The aim is to find the share of Se replaced by S at which InCuSe2 (I-42d) has a formation energy of −0.5230 eV/atom, to within 0.0060 eV/atom. Each run uses PBEsol in GPAW 26.7.0. Only the settings 0, 25, 50, 75 and 100 % can be computed.

At 75 %, the starting point, the result is −0.4944 eV/atom.

This is too high, and one run does not show which direction to take. A second run at 100 % gives −0.5245 eV/atom.

The search ends here, after two runs. The result is within the tolerance.

For exactly −0.5230 eV/atom, interpolation between the runs suggests a setting of about 98.8 %.